Our aim is to tune the share of Cu replaced by Ag until the density of Mg3Cu5 (C222) equals 7.596 g/cm³ within 0.080 g/cm³, with every step computed using LDA in VASP. For this question we are restricted to runs at 0, 40, 60, 80 and 100 %.

The search opens with a run at 0 %, and the result is 6.082 g/cm³. The first run already used a setting at one end of the available range, and its value came out too low. Only settings on one side of it are therefore left to try, so the search moves on to 60 %, which gives 7.092 g/cm³.

The last step went the right way but not far enough, so the next run is at 100 %, further on. It gives 7.638 g/cm³. After three runs, the setting 100 % gives 7.638 g/cm³, which satisfies the target of 7.596 g/cm³. If we interpolate between the calculated points, the value of exactly 7.596 g/cm³ corresponds to roughly 96.9 %.